A volume per atom of 12.1 Å³, within 0.6 Å³, is the target of this search among 11 crystals that contain strontium. For each candidate, the volume per atom is obtained from a separate PBE calculation in VASP 6.6.1.

The following table gives the known mean atomic mass of every candidate.

```
candidate              mean atomic mass (u)
SrF2 (Pnma)                           41.87
Sr2FeP3 (P2_1/c)                      54.00
SrCu3Ru4O12 (Im-3)                    43.73
Sr3Co2Au6Sn3 (C2/m)                  137.05
SrMn3Ni6P5 (P6_3/mmc)                 50.63
Sr2H3NO6 (P-62m)                      24.02
SrHoNiAs2 (Cmc2_1)                    92.22
BaSr2Sn3O9 (P-3m1)                    54.18
Sr2ZnB2O6 (C2/m)                      32.57
BaSrInBiSe6 (F-43m)                  102.26
SrCdP (P-6m2)                         77.00
```

Among crystals that contain strontium, earlier results show that the volume per atom is mostly larger where the mean atomic mass is higher. The candidates are chosen with this in mind.

A first calculation is made for SrCdP, yielding 26.1 Å³.

This result is above the target, so a crystal with a lower mean atomic mass is taken next: Sr2H3NO6, whose mean atomic mass is 24.02 u. It gives 11.7 Å³.

The target is thereby met within the tolerance, and this crystal is taken as the one looked for.